Goal: find which of 12 crystals that contain magnesium has a minimum direct gap of 2.247 eV, within 0.200 eV. We calculate the minimum direct gap one candidate at a time with PBE0@PBE in GPAW 26.7.0. Structures come from an earlier relaxation with r2SCAN.

We already have the mean atomic mass for all candidates, listed here:

```
candidate             mean atomic mass (u)
MgZnHgTe3 (Imm2)                     112.2
Mg2Pb2Te3Se (Fmm2)                   115.6
MgZn2Cd3O6 (P31m)                     49.0
Mg2ZnO3 (P-6m2)                       27.0
Mg4Si3GeN8 (P1)                       22.9
MgO (wurtzite)                        20.2
BaMgC2O6 (R-3m)                       28.2
MgZnO2 (Cm)                           30.4
Mg2Si (antifluorite)                  25.6
Mg3CdO4 (P-4m2)                       31.2
MgPbSeS (Pmm2)                        85.6
Mg2ZnO3 (P-3m1)                       27.0
```

Among crystals that contain magnesium, a higher mean atomic mass mostly goes with a smaller minimum direct gap in earlier results. We use that to guide the choice. MgZnO2 goes first and gives 4.390 eV. Too high, so we chose MgPbSeS, with a higher mean atomic mass of 85.6 u. It gives 3.038 eV. The last result is above the target, so the search moves to a higher mean atomic mass. MgZnHgTe3, with 112.2 u, gives 2.122 eV. This is the crystal we were looking for, found after three runs.